**Screening crystals with the rock-salt structure for a target elastic constant C12**

Which of 11 crystals with the rock-salt structure has an elastic constant C12 of 62.4 GPa, within 3.0 GPa? Runs with PET-MAD-S 1.6 in UPET 0.3.1 test one candidate at a time. Known values of mean nearest-neighbour distance from earlier calculations are given in the table for each candidate.

```
candidate  mean nearest-neighbour distance (Å)
CaSe                                    2.9718
LuS                                     2.6867
MgO                                     2.1012
TiN                                     2.1207
AlSb                                    2.8637
NiO                                     2.0561
LuSe                                    2.8113
CaTe                                    3.1930
YTe                                     3.0769
NbP                                     2.5376
SnAs                                    2.8806
```

Among crystals with the rock-salt structure, a larger mean nearest-neighbour distance mostly goes with a lower elastic constant C12, according to earlier results. We use this to choose the next candidate.

The first candidate, MgO, gives 88.6 GPa. Too high. So the next candidate has a larger mean nearest-neighbour distance. This is TiN, at 2.1207 Å. Result: 103.4 GPa. This step went away from the target, although the rule of thumb said otherwise. So the mean nearest-neighbour distance does not explain everything. TiN is set aside, and the search continues. Since the value is too high, we move to a larger mean nearest-neighbour distance. The candidate is NbP (2.5376 Å), which gives 64.1 GPa. This crystal meets the target. The search is complete.